## Screening crystals with the wurtzite structure for a given minimum direct gap

The aim is to find, among 9 crystals with the wurtzite structure, one with a minimum direct gap of 4.83 eV to within 0.20 eV. Each candidate is calculated in turn with SCAN in VASP.

Below is the mean nearest-neighbour distance of each candidate, as obtained in earlier calculations.

```
candidate  mean nearest-neighbour distance (Å)
MgSe                                    2.5654
ZnS                                     2.3250
GaN                                     1.9475
AlN                                     1.8846
MgS                                     2.4415
InP                                     2.5472
AgCl                                    2.5734
CdSe                                    2.6494
BN                                      1.5595
```

For crystals with the wurtzite structure, earlier results link a larger mean nearest-neighbour distance to a smaller minimum direct gap in most cases. Candidates are picked with this in mind. The first result, for BN, is 8.94 eV. To bring the value down, the next candidate has a larger mean nearest-neighbour distance. This is ZnS at 2.3250 Å, giving 2.78 eV. The straight line through the last two results reaches the target at a mean nearest-neighbour distance of about 2.0702 Å. Next is GaN, whose mean nearest-neighbour distance of 1.9475 Å is nearest, and the result is 2.23 eV. Contrary to the rule of thumb, the result for GaN is further from the target. So the mean nearest-neighbour distance does not fully determine the outcome. The search goes on. To raise the value, the next candidate has a smaller mean nearest-neighbour distance. This is AlN at 1.8846 Å, giving 4.95 eV. With this, the crystal that was looked for is found.